At which biaxial strain in the (001) plane does the in-plane stress of GeSn2Se6 (C2/m) reach -1.1 GPa, within 0.2 GPa? We answer this with PBE+D3(BJ) calculations in VASP. Only a fixed set of settings can be used. These are -2.4, -1.2, +1.2 and +2.4 %.

At +2.4 %, the first run gives 1.5 GPa. With the value too high, and knowing that more stretching needs more tensile stress, we choose -1.2 %. This run gives -1.0 GPa. This is close enough to -1.1 GPa. The search ends after two runs.